**Crystals of three elements with a given minimum direct gap**

The search seeks, among 11 crystals of three elements, one with a minimum direct gap of 1.89 eV to within 0.10 eV, calculating each candidate in turn with r2SCAN in VASP. All structures are those obtained by prior relaxation with PBEsol.

For each candidate the mean atomic mass is known beforehand:

| candidate | structure | mean atomic mass (u) |
|---|---|---|
| GaAl3As4 | Amm2 | 56 |
| ScNO4 | I4_1/amd | 20 |
| TiSn3O6 | P4/mmm | 50 |
| Ge5Te4S | Cm | 91 |
| CaHgF4 | Cmmm | 53 |
| ZrHf3O8 | Amm2 | 63 |
| Al2AsP | I-42d | 40 |
| HfTiO4 | P2_12_12 | 48 |
| Al5InP6 | Cm | 36 |
| MgCd4S5 | I-4m2 | 63 |
| BaNaBi | P-62m | 123 |

Earlier results for crystals of three elements show that those with a higher mean atomic mass mostly have a smaller minimum direct gap, which guides the choice of candidates.

Calculation begins with BaNaBi, whose minimum direct gap is 0.90 eV. Since the value is too low, Ge5Te4S follows, with its lower mean atomic mass of 91 u. The result is 0.47 eV. Contrary to the rule of thumb, Ge5Te4S departs further from the target, showing that mean atomic mass does not decide alone. To raise the result, MgCd4S5, with a lower mean atomic mass of 63 u, is calculated next: 1.94 eV. The search ends with MgCd4S5, whose value of 1.94 eV meets the target.